**Finding the share of Al replaced by Ga at which Al2O3 (R-3c) has the required mean nearest-neighbour distance**

At which share of Al replaced by Ga does the mean nearest-neighbour distance of Al2O3 (R-3c) reach 1.870 Å, within 0.004 Å? This is answered with r2SCAN calculations in VASP. Calculations can be carried out only at the following settings: 0, 25, 50, 75 and 100 %.

At 0 %, the first run gives 1.855 Å.

With the first run at the end of the available range and its result too low, all remaining candidates lie on one side. 25 % is tried next and gives 1.867 Å.

Here the result falls within the tolerance, which concludes the search.